At which biaxial strain in the (001) plane does the mean nearest-neighbour distance of Ti4MoN5 (C2/m) reach 2.014 Å, within 0.001 Å? We answer this with GFN1-xTB calculations in tblite 0.8.0. The available settings are -3, -2, -1 and 0 %. No other settings can be run.

At 0 %, the first run gives 2.020 Å. So far the value is too high. We know that stretching a crystal usually moves its atoms apart. The search therefore moves to -1 % and obtains 2.016 Å.

The last step went the right way but not far enough. The next run is at -3 %. It gives 2.009 Å. From a straight line through the last two points, the target lies at about -1.6 %. The run at -2 % gives 2.014 Å. That is close enough to 2.014 Å. No further runs are needed.